Among 16 crystals of space group R3 that contain oxygen, I looked for one with a density of 5.713 g/cm³, within 0.090 g/cm³, calculating the density with r2SCAN in VASP for one candidate at a time. For all candidates the mean atomic mass was already available, as follows:

```
candidate,mean atomic mass (u)
ScInBi2O6,67.37
Lu3Al4InO12,46.98
SrHfFe2O6,47.38
Zn2CdO3,48.53
CsCdN3O6,34.85
LuAlGa2O6,43.74
Y2AlInO6,41.56
Ta3MoO6,73.48
Mn2FeNiO6,32.04
Al2GaInO6,33.45
AlRu2BiO6,53.41
AlGa3O6,33.21
LiAgBi2O6,62.88
MgCdSn2O6,47.01
Y2GaTlO6,54.79
ScGaIn2O6,44.03
```

Among crystals of space group R3 that contain oxygen, a higher mean atomic mass has mostly gone together with a higher density in earlier results, and this guided the search.

I began with AlRu2BiO6, whose density came out as 7.840 g/cm³.

To bring the value down, the next crystal needed a lower mean atomic mass. I took CsCdN3O6, with 34.85 u, and the result was 3.927 g/cm³.

Joining the last two results by a straight line suggests a mean atomic mass of about 43.32 u. I took LuAlGa2O6 (43.74 u), the nearest of those left, and obtained 7.030 g/cm³.

The last two results, taken on a straight line, point to a mean atomic mass of about 39.97 u. With 41.56 u, Y2AlInO6 comes nearest of the remaining candidates, and its result was 5.754 g/cm³.

This is the crystal I was looking for, so the search ends here.